## InCuTe2 (C2/m): finding the biaxial strain in the (100) plane that gives the wanted in-plane stress

The task: find the biaxial strain in the (100) plane at which InCuTe2 (C2/m) has an in-plane stress of -0.4 GPa, within 0.1 GPa. We use PBE+D4 in CP2K for each run. Only a fixed set of settings can be run: -1, -0.5, +0.5 and +1 %.

The first try is at -1 %, and it gives -0.8 GPa. The last value was too low. Since more stretching needs more tensile stress, the right move is toward -0.5 %. The result there is -0.4 GPa. This is close enough to the target of -0.4 GPa, and we stop after two runs.